# Search for a target maximum atomic spin moment among crystals of the NiAs type

Which of 8 crystals of the NiAs type has a maximum atomic spin moment of 1.89 μB, within 0.08 μB? The maximum atomic spin moment is calculated for one candidate at a time with r2SCAN in VASP 6.6.1. Earlier calculations provide the density of states near the Fermi level for every candidate, as shown below.

| candidate | DOS within 0.2 eV of the Fermi level (states/eV per atom) |
|---|---|
| MnAs | 0.41 |
| CrSb | 0.47 |
| CoCu | 0.52 |
| MnP | 0.55 |
| FeGe | 0.34 |
| MnSb | 0.40 |
| CoRu | 1.17 |
| MnBi | 0.35 |

The choice is guided by earlier results for crystals of the NiAs type, in which the maximum atomic spin moment is mostly smaller where the density of states near the Fermi level is higher.

1. Calculation begins with MnAs, whose maximum atomic spin moment is 3.76 μB.
2. The value is too high. CoRu is calculated next, because its density of states near the Fermi level of 1.17 states/eV per atom is higher. The result is 1.81 μB.

This crystal meets the criterion, and the search concludes after two runs.